### Reaching a target strain normal to the plane in MoTeSe (P6_3mc) by adjusting the biaxial strain in the (0001) plane

At what biaxial strain in the (0001) plane does the strain normal to the plane of MoTeSe (P6_3mc) come to -0.50 %, within 0.05 %? Calculations with PBE+D2 in ABINIT 10.8.3 answer this. The available settings are limited to -1, -0.5, +0.5 and +1 %.

Our first try is at -1 %, which gives 0.50 %. Our current value is too high, and a crystal that is stretched in a plane usually gets thinner across it. The search therefore moves to +0.5 %, which gives -0.25 %. Drawing a straight line through the last two results, we expect the target near +1.00 %. We take the closest available setting, +1 %, and get -0.49 %. This is close enough to the target, and no further runs are needed.

The table below lists all the runs described above, in the order in which they were made.

```
strain (%)  normal strain (%)
-1                       0.50
0.5                     -0.25
1                       -0.49
```